At which biaxial strain in the (0001) plane does the volume per atom of Ba2TaBiO6 (R-3) reach 16.173 Å³, within 0.030 Å³? Calculations with MACE-MPA-0 in MACE answer this. Runs could be performed at -2, -1, 0, +1 and +2 % and at no other settings.

The first run, at 0 %, gives 16.326 Å³. The value so far was too high. Since stretching a crystal usually gives it more volume, the next run moved to -1 %, which gave 16.172 Å³. That result is within the tolerance, and no further runs were needed.